At which pressure does the lattice parameter c of HfAu2 (I4/mmm) come to 8.6186 Å, within 0.0020 Å? This is answered with MACE-MPA-0 in MACE 0.3.16. Runs are available only at 0, 2, 4 and 8 GPa.

The search starts at 0 GPa. This gives 8.6638 Å. The result so far is too high. Since pressure usually shortens the lattice parameters, the next setting is 4 GPa. It gives 8.6426 Å. A straight line through the last two runs reaches the target at about 8.5 GPa. The nearest setting available is 8 GPa. It gives 8.6187 Å. This lies close enough to the target of 8.6186 Å. The search stops after three runs.

All runs described above are collected in the following table. They appear in the order of calculation.

```
pressure (GPa)   c (Å)
0               8.6638
4               8.6426
8               8.6187
```